Screening crystals that contain tungsten for a set maximum zone-centre phonon frequency without LO shift

We search 8 crystals that contain tungsten for a maximum zone-centre phonon frequency without LO shift of 607 cm⁻¹, allowing 20 cm⁻¹ either way. One candidate at a time, the maximum zone-centre phonon frequency without LO shift is calculated with PET-OMat-S in UPET 0.3.1.

From earlier calculations, we already know the mean nearest-neighbour distance of each candidate. The table below lists these values.

```json
[
  {"candidate": "VWB2", "structure": "Amm2", "mean nearest-neighbour distance (Å)": 2.059},
  {"candidate": "ZrWO5", "structure": "Pm", "mean nearest-neighbour distance (Å)": 1.933},
  {"candidate": "VWCN", "structure": "I-4m2", "mean nearest-neighbour distance (Å)": 2.102},
  {"candidate": "Rh2WMo", "structure": "P4/mmm", "mean nearest-neighbour distance (Å)": 2.752},
  {"candidate": "HfAlWC", "structure": "P-6m2", "mean nearest-neighbour distance (Å)": 2.355},
  {"candidate": "NbW2MoSi8", "structure": "Cmmm", "mean nearest-neighbour distance (Å)": 2.631},
  {"candidate": "TaAl6W", "structure": "P4/mmm", "mean nearest-neighbour distance (Å)": 2.767},
  {"candidate": "MgCuW2O8", "structure": "P2", "mean nearest-neighbour distance (Å)": 1.910}
]
```

For crystals that contain tungsten, earlier results point to an opposite trend: a larger mean nearest-neighbour distance mostly means a lower maximum zone-centre phonon frequency without LO shift. That trend guides our choice.

First up is VWB2. Its maximum zone-centre phonon frequency without LO shift is 696 cm⁻¹. Too high. The next candidate should have a larger mean nearest-neighbour distance, so we pick VWCN, with 2.102 Å, and get 606 cm⁻¹. This is the crystal that meets the target, found after two runs.